We searched 12 crystals of space group I4_1md for one with an effective hole mass of 1.27 mₑ, within 0.08 mₑ, computing the effective hole mass of each candidate in turn with r2SCAN in VASP 6.6.1.

For each candidate the minimum direct gap is already known from earlier calculations:

| candidate | minimum direct gap (eV) |
|---|---|
| LuCuSeS | 1.864 |
| ScTaO4 | 3.972 |
| In2TeS2 | 2.048 |
| NaLuSeS | 2.315 |
| BaPdTe | 0.531 |
| SiCO4 | 5.864 |
| Al2TeS2 | 3.265 |
| SnSiO4 | 3.262 |
| HfSiO4 | 3.960 |
| SiGeO4 | 3.929 |
| TaN | 1.043 |
| LuAgSeS | 2.233 |

Among crystals of space group I4_1md, a larger minimum direct gap has mostly gone with a larger effective hole mass in earlier results, and this guides which candidate to try.

A first calculation for BaPdTe yields an effective hole mass of 0.26 mₑ. The result is under the target, so the next choice was NaLuSeS, with its larger minimum direct gap of 2.315 eV. It gives 0.54 mₑ. Since the result is too low, we chose SiGeO4, whose minimum direct gap is larger at 3.929 eV, and obtained 1.26 mₑ. With this the target of 1.27 mₑ is met within the tolerance, and this crystal is the answer.